At which strain along [1-100] under uniaxial stress does the mean nearest-neighbour distance of Pt2SnTe6 (P-3m1) reach 2.798 Å, within 0.002 Å? Calculations with PBE+D3(BJ)-ATM in the unnamed plane-wave code answer this. Runs are possible only at -3, -2, -1 and 0 %.

The search starts at 0 % with a result of 2.809 Å. With the value too high, the search moves toward -1 % because stretching a crystal usually moves its atoms apart. That run gives 2.801 Å. The direction was right but the step too short. Going further, to -2 %, gives 2.793 Å. Between -2 % and -1 %, two neighbouring settings, the result passes 2.798 Å without either run falling within the tolerance. The best available setting is -1 %, with 2.801 Å, and a linear estimate puts the target at about -1.4 %.

The complete list of runs, in chronological order, is as follows.

| strain (%) | mean nearest-neighbour distance (Å) |
|---|---|
| 0 | 2.809 |
| -1 | 2.801 |
| -2 | 2.793 |